### Choice of pressure for a target mean nearest-neighbour distance of Sc (hcp)

Target: a mean nearest-neighbour distance of 3.15 Å for Sc (hcp), within 0.01 Å. The pressure is varied, and each run is calculated with PBE in CP2K. Calculations are available only at 0, 1.5, 3 and 4.5 GPa.

The run at 0 GPa comes first and gives 3.22 Å.
The result so far is too high. The search continues on the side indicated by the fact that pressure usually brings the atoms closer together, with 3 GPa giving 3.17 Å.
A linear estimate from the last two runs gives about 4.2 GPa. The closest setting available is 4.5 GPa, which yields 3.14 Å.
This satisfies the target within tolerance, and the search ends.